Search over biaxial strain in the (001) plane for a chosen minimum direct gap of TiO2 (I4_1/amd)

The question was at which biaxial strain in the (001) plane the minimum direct gap of TiO2 (I4_1/amd) would be 3.88 eV, with a tolerance of 0.01 eV. It was answered by runs with G0W0@PBE in VASP 6.6.1. The geometries used here came from an earlier relaxation with PBEsol. Calculations could be carried out only at -1, 0, +1 and +2 %.

The first run, at -1 %, gave 4.05 eV. The value from the first run was too high, and that run had already used a setting at the limit of the range. This left settings on one side only. The run with 0 % gave 3.94 eV. From the last two runs, a linear estimate placed the target at roughly +0.5 %. The nearest setting available was +1 %, which gave 3.88 eV. The result lay within the tolerance around the target of 3.88 eV, so no further run was made.